We search 11 crystals of space group P4/mmm for a Young's modulus of 61 GPa, within 9 GPa. The calculations use WC in SIESTA. One candidate is done at a time. From earlier calculations, the mean nearest-neighbour distance is known for every candidate. It is listed below.

| candidate | mean nearest-neighbour distance (Å) |
|---|---|
| Cd3BN3 | 1.904 |
| SrCaPI | 3.062 |
| ScInN2 | 2.290 |
| InCu2Ag | 2.734 |
| Cd2Rh | 2.714 |
| CaCuO2 | 2.061 |
| YScN2 | 2.343 |
| TiAl | 2.802 |
| Cs2AuBiBr6 | 3.001 |
| Al2NiRu | 2.539 |
| TiGa | 2.783 |

The choice rests on earlier results for crystals of space group P4/mmm. In these, the Young's modulus mostly falls as the mean nearest-neighbour distance rises.

The first candidate is InCu2Ag. Its Young's modulus comes out at 96 GPa. The result is above the target. So the next pick is TiAl, with a larger mean nearest-neighbour distance of 2.802 Å. It gives 176 GPa. TiAl breaks the rule of thumb. Its result lies further from the target. Other factors besides the mean nearest-neighbour distance matter. The search continues. Since the result is too high, the next candidate has a larger mean nearest-neighbour distance. This is SrCaPI, with 3.062 Å. Its result: 60 GPa. That is close enough to 61 GPa. This crystal is the answer.